## Search for a target Debye temperature among crystals of space group P-6m2

This section searches 12 crystals of space group P-6m2 for one whose Debye temperature is 649 K, within 20 K. Each candidate is calculated separately with PET-OMat-S in UPET.

The table below lists the volume per atom of each candidate as obtained in earlier calculations.

| candidate | volume per atom (Å³) |
|---|---|
| LaCdGe | 26.143 |
| TiAl2Ag | 16.643 |
| NbMo3N4 | 10.303 |
| La7Sc | 35.757 |
| FeNi2 | 11.066 |
| W2MoC3 | 10.519 |
| TaMn6Al3As3 | 14.006 |
| ZrTi6CrC4 | 12.988 |
| MnIn2FeO6 | 12.235 |
| Mn4Sb3As | 19.116 |
| CaLiAs | 21.730 |
| CdNi4Ge | 12.865 |

The choice was guided by a trend found in earlier results for crystals of space group P-6m2: where the volume per atom is larger, the Debye temperature is mostly lower. For the first candidate, Mn4Sb3As, the Debye temperature comes out as 284 K. This result is too low, so a crystal with a smaller volume per atom is taken next: NbMo3N4, with 10.303 Å³. It gives 747 K. A linear estimate from the last two results places the target near a volume per atom of 12.168 Å³. The closest remaining candidate is MnIn2FeO6 (12.235 Å³), which gives 467 K. A straight line through the last two results puts the target at a volume per atom of about 10.979 Å³. Of the remaining candidates, FeNi2 comes nearest, with 11.066 Å³, and gives 446 K. The result for FeNi2 moved away from the target, contrary to the rule of thumb, so the volume per atom does not alone determine the outcome. The search continues. Since the result is too low, W2MoC3 is chosen next for its smaller volume per atom of 10.519 Å³. Its calculated value is 659 K. Its value lies within the tolerance, and it is thus the crystal sought.